# Selection of a crystal from sulfur vacancies by its defect formation energy

The question is which of 15 sulfur vacancies has a defect formation energy of 2.0 eV, within 0.1 eV. The defect formation energy is calculated for one candidate at a time with r2SCAN+D3(BJ) in the unnamed code.

From earlier calculations, maximum shift of a host atom is available for every candidate and is given in the table below.

```
candidate    crystal structure                                                      defect  max. shift of a host atom (Å)
NbWSeS3                     Cm                   S vacancy (site 6 of 6), cell of 23 atoms                          0.194
Ti2SeS3                   P3m1                   S vacancy (site 1 of 3), cell of 23 atoms                          0.209
ZrHf2Nb2S10                 Cm                  S vacancy (site 4 of 10), cell of 29 atoms                          0.349
Mo2SeS3                     Pm                   S vacancy (site 1 of 3), cell of 35 atoms                          0.091
Ta2PdSe3S3                  Cm                   S vacancy (site 3 of 3), cell of 26 atoms                          0.305
RbInS2                  I4/mcm                                 S vacancy, cell of 31 atoms                          0.240
MoSeS                     Pnma                                 S vacancy, cell of 23 atoms                          0.053
WMo3S8                    Imm2                   S vacancy (site 3 of 4), cell of 23 atoms                          0.040
W3MoTe4S4                   Pm                   S vacancy (site 4 of 4), cell of 23 atoms                          0.088
GeSeS                    P-3m1                                 S vacancy, cell of 53 atoms                          0.272
Mo4Te3S5                  P3m1                   S vacancy (site 4 of 5), cell of 35 atoms                          0.132
Al4TeSeS2                 P3m1                   S vacancy (site 2 of 2), cell of 71 atoms                          0.173
Ga3InS4                   P3m1                   S vacancy (site 2 of 4), cell of 31 atoms                          0.130
NbReMoS6                     –  S vacancy (next to 2 Mo and 1 Nb), sheet, cell of 26 atoms                          0.075
Pt3SnSe6S2                P3m1                  S vacancy (next to 3 Sn), cell of 35 atoms                          0.661
```

Previous results on sulfur vacancies were used as a guide. For these, a larger maximum shift of a host atom has mostly been accompanied by a lower defect formation energy. A first calculation for the S vacancy in Mo4Te3S5 yields 3.7 eV. Too high a value is obtained, so the search moves to a larger maximum shift of a host atom. The S vacancy in Pt3SnSe6S2, at 0.661 Å, gives 1.8 eV. Too low a value is obtained, so the search moves to a smaller maximum shift of a host atom. The S vacancy in ZrHf2Nb2S10, at 0.349 Å, gives 2.9 eV. No crystal meeting the criterion was identified in three runs. The required maximum shift of a host atom is estimated to lie between 0.349 Å and 0.661 Å, judging from the results obtained and the rule followed in the search. None of the candidates not yet computed has a value in that range. The best result was recorded for the S vacancy in Pt3SnSe6S2: 1.8 eV.